The aim was to find the biaxial strain in the (001) plane at which the mean nearest-neighbour distance of Y2ZnPt (P4/mmm) reached 3.0396 Å, within 0.0009 Å. This was done with PBE calculations in the unnamed plane-wave code. Runs were possible at -0.5, 0, +0.5 and +1 % and at no intermediate or further settings.

The first run, at +0.5 %, gave 3.0514 Å. Because stretching a crystal usually moves its atoms apart, and the value obtained so far was too high, the appropriate next setting was -0.5 %. It gave 3.0402 Å. This met the target within the tolerance, which concluded the search.